Search for a target elastic constant C44 among crystals that contain antimony

Which of 12 crystals that contain antimony has an elastic constant C44 of 6.5 GPa, within 1.0 GPa? To answer this, the elastic constant C44 is computed for each candidate in turn, with PBE+D3(BJ) in GPAW 26.7.0.

The table below lists the formation energy of each candidate as obtained in earlier calculations.

| candidate | formation energy (eV/atom) |
|---|---|
| Sb2S3 (R-3m) | -0.351 |
| BiSbTe3 (R3m) | -0.171 |
| Sb2I3Cl3 (P31m) | -0.808 |
| Al3SbAs2 (I-4m2) | -0.278 |
| BiSbSe3 (R3m) | -0.329 |
| GaSb (zinc blende) | -0.121 |
| InSbSe3 (R3m) | -0.395 |
| BiSbI6 (R3) | -0.743 |
| SbAsTeSe2 (R3m) | -0.118 |
| Sb2Se3 (R-3m) | -0.271 |
| AlSb (zinc blende) | -0.089 |
| InSbTeSe2 (R3m) | -0.297 |

Previous results for crystals that contain antimony show formation energy and elastic constant C44 rising together in most cases, those with a higher formation energy having a higher elastic constant C44. This was used to direct the search. For the first candidate, BiSbTe3, the elastic constant C44 comes out as 36.5 GPa. This result is too high, so a crystal with a lower formation energy is taken next: BiSbI6, with -0.743 eV/atom. It gives 6.1 GPa. This crystal is therefore the one sought.